The goal is a maximum zone-centre phonon frequency without LO shift of 719.1 cm⁻¹, within 20.0 cm⁻¹, among 9 crystals of four elements. The candidates are calculated one by one with PBEsol in VASP. Earlier calculations already give the mean nearest-neighbour distance of each candidate, as listed in the table below.

\begin{tabular}{lrr}
\hline
candidate & structure & mean nearest-neighbour distance (Å) \\
\hline
TlPbBrCl2 & Pmma & 2.94 \\
Al2GaAsP2 & Imm2 & 2.39 \\
Al4SeCN2 & I-42m & 2.00 \\
CdSnTeSe & Pmm2 & 2.82 \\
Ba2TiSnO6 & P4mm & 2.14 \\
Ba2AuClO2 & R-3m & 2.39 \\
KLiCdTe2 & I-4m2 & 3.02 \\
LiTlGeF6 & F-43m & 1.98 \\
KPCO & R3m & 1.73 \\
\hline
\end{tabular}

To pick candidates, we rely on what earlier results for crystals of four elements show: those with a larger mean nearest-neighbour distance mostly have a lower maximum zone-centre phonon frequency without LO shift.

The first candidate is TlPbBrCl2, and its maximum zone-centre phonon frequency without LO shift comes out as 207.6 cm⁻¹.

Below target. The next choice is Al2GaAsP2, with a smaller mean nearest-neighbour distance of 2.39 Å. Its result is 433.1 cm⁻¹.

Below target. A candidate with a smaller mean nearest-neighbour distance is taken: Ba2TiSnO6, mean nearest-neighbour distance = 2.14 Å, giving 720.6 cm⁻¹.

That matches the target of 719.1 cm⁻¹ closely enough, and this crystal is the one the search was after.